Here the aim is to find, among 11 crystals that contain aluminium, one with a longitudinal speed of sound of 7.1 km/s, within 0.2 km/s. The calculations use PET-OMat-S in UPET and cover one candidate at a time. Below, the volume per atom of each candidate is given. All values stem from earlier calculations.

```
candidate,volume per atom (Å³)
Sc2AlGa4InAs8 (Pm),25.86
Al5Ga2InAs2N6 (Imm2),14.14
Al3GaIn2N6 (Cm),12.45
Al2GaBN4 (I-4),9.58
AlGa5As6 (Cm),23.78
Al2In4Sb3As3 (P3m1),30.90
Mn4Al5Co (P4/mmm),12.93
ZrHfAl2Pd2 (P-62m),17.75
Cr2AlGaO6 (R3),9.85
Al4As2PN (Cm),18.91
NbV2Al (Ama2),15.21
```

For crystals that contain aluminium, a larger volume per atom mostly goes with a lower longitudinal speed of sound. The search uses this as a guide. The first candidate is Al5Ga2InAs2N6. Its longitudinal speed of sound comes out as 6.6 km/s. The value is too low. So the search moves to a smaller volume per atom. The next candidate is Al3GaIn2N6 (12.45 Å³), which gives 7.4 km/s. A straight line through the last two results puts the target at a volume per atom of about 13.08 Å³. Of the candidates left, Mn4Al5Co comes nearest, at 12.93 Å³. It gives 7.1 km/s. This is the crystal that was looked for. The search ends here.